### Matching a target Young's modulus within crystals that contain manganese

I search 11 crystals that contain manganese for a Young's modulus of 39.6 GPa, within 4.0 GPa, calculating each candidate in turn with SevenNet-0 in SevenNet.

From earlier calculations I already have the volume per atom for every candidate:

```
candidate	structure	volume per atom (Å³)
Nb2Mn	P-3m1	16.19
MgMn5Se3S3	P3m1	24.48
Ti3Mn4Mo	Fmmm	13.28
Ca2MnFeSi2	P-4m2	19.49
MnNiAs	half-Heusler	14.47
MnAl4Ni	I4/mmm	15.39
MnZnNiRh	Pmmm	13.20
MnFe2Ni5	Pmmm	11.21
MnCo9PdPt	P3m1	11.68
Mn3Co4WP4	Pm	11.53
Mn2Ni9Pt	Cmmm	11.50
```

Earlier results for crystals that contain manganese show that those with a larger volume per atom mostly have a smaller value of Young's modulus. I use this to choose the next candidate. I start with Mn3Co4WP4, which gives 124.3 GPa. That is too high, so I take a crystal with a larger volume per atom next: Ca2MnFeSi2, whose volume per atom is 19.49 Å³. It gives 58.6 GPa. Above the target. A crystal with a larger volume per atom comes next, MgMn5Se3S3 with 24.48 Å³, giving 41.8 GPa. This is the crystal I was looking for, so the search ends here.